## Transverse strain of TaNbN2 (Amm2) as a function of strain along [100] under uniaxial stress

The task is to determine the strain along [100] under uniaxial stress that brings the transverse strain of TaNbN2 (Amm2) to 0.13 %, allowing a deviation of 0.03 %. Each run is a MACE-MPA-0 calculation in MACE. Consider only -1, -0.5, +0.5 and +1 %, since runs at any other setting are not possible here.

We begin at +0.5 % and obtain -0.13 %.

With the value too low, the next setting is chosen on the side indicated by the fact that a crystal that is stretched in one direction usually shrinks across it. This is -0.5 %, and the result is 0.13 %.

The value is accepted. In total, two runs were made.